# Finding a crystal with a wanted formation energy among crystals of space group P4/mmm

This search goes through 10 crystals of space group P4/mmm looking for a formation energy of -3.3491 eV/atom within 0.1000 eV/atom. The formation energy of each candidate comes from a separate r2SCAN calculation in VASP. The table below lists the mean nearest-neighbour distance of each candidate, taken from earlier calculations.

```
candidate	mean nearest-neighbour distance (Å)
Al2Co	2.43
Ge2SnSe3	2.82
BaHf2SnO6	2.23
ZrSiGe2O6	2.00
Al6CuPt	2.67
PtRu	2.71
InH2F	1.94
Ta2CN	2.22
Sr2TiVO6	2.09
La2HfPbO6	2.25
```

In earlier results for crystals of space group P4/mmm, the formation energy was mostly higher where the mean nearest-neighbour distance was larger. We use that to pick the next candidate. The first candidate is Ge2SnSe3, and its formation energy comes out at -0.2007 eV/atom. That is too high, so we move to a crystal with a smaller mean nearest-neighbour distance: Sr2TiVO6, at 2.09 Å. It gives -3.2810 eV/atom. The result lies within the tolerance, which makes this crystal the answer.